Which of 11 crystals of space group P4/mbm reaches a shear modulus of 67.44 GPa, within 4.00 GPa? Each candidate is calculated in turn with MACE-MPA-0 in MACE. Earlier calculations give the mean nearest-neighbour distance of each candidate, as listed in the table below.

| candidate | mean nearest-neighbour distance (Å) |
|---|---|
| MgHfO3 | 2.106 |
| NaSbO3 | 2.089 |
| Hf2AlNi2 | 2.588 |
| NbRuPb2O6 | 2.117 |
| La2Cu2Ag | 2.836 |
| SrZrO3 | 2.223 |
| HfPbO3 | 2.213 |
| Sr2TiRuO6 | 2.105 |
| Y3Ag2 | 3.096 |
| ScAlO3 | 1.926 |
| MnCr2B2 | 2.041 |

Earlier results for crystals of space group P4/mbm show that those with a larger mean nearest-neighbour distance mostly have a lower shear modulus. The choice of candidate follows this rule. Starting with NbRuPb2O6, the result is 50.22 GPa. The result is too low, which points to a smaller mean nearest-neighbour distance. The next candidate is therefore MnCr2B2, with a mean nearest-neighbour distance of 2.041 Å, and it gives 187.63 GPa. A straight line through the two latest results suggests a mean nearest-neighbour distance near 2.107 Å. The remaining crystal closest to it is MgHfO3 (2.106 Å), with a result of 52.17 GPa. This result is too low, so a crystal with a smaller mean nearest-neighbour distance is taken next: NaSbO3, with a mean nearest-neighbour distance of 2.089 Å. It gives 95.52 GPa. Since the result is too high, Sr2TiRuO6 is taken next, with its larger mean nearest-neighbour distance of 2.105 Å. It gives 66.24 GPa. At 66.24 GPa, Sr2TiRuO6 meets the target, after five runs in all.